Which of 8 crystals of space group P4mm has an effective electron mass of 0.43 mₑ, give or take 0.01 mₑ? To answer this, we calculate the effective electron mass of one candidate after another, using vdW-DF-cx in SIESTA.

For every candidate the minimum direct gap is known from earlier calculations, and the table below summarises these values.

\begin{tabular}{lr}
\hline
candidate & minimum direct gap (eV) \\
\hline
BaTiO3 & 2.180 \\
ZnSn3O4 & 1.526 \\
MgSnO2 & 1.812 \\
MgPbO2 & 2.170 \\
GePbO2 & 1.552 \\
MgGeO2 & 2.025 \\
MgSn3O4 & 1.778 \\
BaCaSn2O6 & 0.813 \\
\hline
\end{tabular}

The choice of candidates is guided by earlier results for crystals of space group P4mm, in which a larger minimum direct gap mostly comes with a larger effective electron mass.

The first candidate is GePbO2, and the calculation gives 0.24 mₑ.

The result lies below the target. Following the rule of thumb, we pick a crystal whose minimum direct gap is larger, namely MgSnO2 (1.812 eV), and obtain 0.50 mₑ.

A straight line through the last two results puts the target at a minimum direct gap of about 1.742 eV. Nearest remaining: MgSn3O4 (1.778 eV), which gives 0.43 mₑ.

This crystal is therefore the one we were looking for, and the search ends here.